Looking through crystals of space group Pmn2_1 that contain oxygen for the right band gap

Among 10 crystals of space group Pmn2_1 that contain oxygen, I'm looking for one whose band gap comes to 2.641 eV, within 0.100 eV. Method: PBEsol in Quantum ESPRESSO, one candidate per run. Structures: relaxed earlier with PBE, then used as they were.

For reference, the mean atomic mass of each candidate, known beforehand:

```
candidate	mean atomic mass (u)
HfWO5	63.2
NbWO4	56.8
ZrTiO4	33.8
MgZnO2	30.4
GeSnO4	42.6
CdSO4	34.7
Li3PO4	14.5
TiWO5	44.5
TiTaO4	48.8
TaWO4	71.5
```

Past results on crystals of space group Pmn2_1 that contain oxygen point one way. A higher mean atomic mass usually comes with a smaller band gap, and that helps decide what to try.

1. The first run is for GeSnO4: 0.624 eV.
2. The result is below the target, so the next candidate should have a lower mean atomic mass. MgZnO2 has 30.4 u and comes out at 1.724 eV.
3. A linear estimate from the two most recent results suggests a mean atomic mass of approximately 20.2 u. The nearest remaining candidate is Li3PO4, with 14.5 u, which yields 5.801 eV.

Nothing found after three runs. The goal was 2.641 eV, and the results point to a mean atomic mass somewhere between 14.5 u and 30.4 u. No candidate left to try sits in that range. The nearest value came from MgZnO2, with 1.724 eV.